**Which of the films that contain niobium reaches the wanted work function**

Out of 11 films that contain niobium, one with a work function of 4.605 eV is sought, within 0.030 eV. Each candidate is calculated in turn with PBEsol in Quantum ESPRESSO 7.5. Previous calculations provide the mean nearest-neighbour distance for all candidates:

```
candidate       crystal structure    film  mean nearest-neighbour distance (Å)
NbW4(110)                  I4/mmm   4.5 Å                               2.5820
NbWMo2(010)                  Cmmm   4.5 Å                               2.5621
ZrNbC2(11-20)                R-3m   8.0 Å                               2.1643
TiNbAlC(10-10)              P-3m1  10.6 Å                               2.2693
TaNbAsP(100)                 Imm2   5.0 Å                               2.4745
Nb3CN2(100)                  C2/m   9.4 Å                               2.1013
NbSb2(010)                   C2/m   7.2 Å                               2.7845
NbSi2(001)                 I4/mmm  16.4 Å                               2.5888
NbIrSi(001)                  Pnma  10.9 Å                               2.4683
Nb2CN(11-20)                 R-3m   6.3 Å                               2.0911
Ta2NbRu3(110)              P4/mmm   8.6 Å                               2.6124
```

In films that contain niobium, as earlier results show, the work function mostly rises with the mean nearest-neighbour distance: a larger mean nearest-neighbour distance goes with a larger work function. This guides the search. The first calculation, for TiNbAlC(10-10), gives 3.897 eV. That is too low, so the next candidate has a larger mean nearest-neighbour distance: Ta2NbRu3(110), with 2.6124 Å. It gives 4.633 eV. The result meets the target value 4.605 eV. This crystal is the one sought, found after two runs.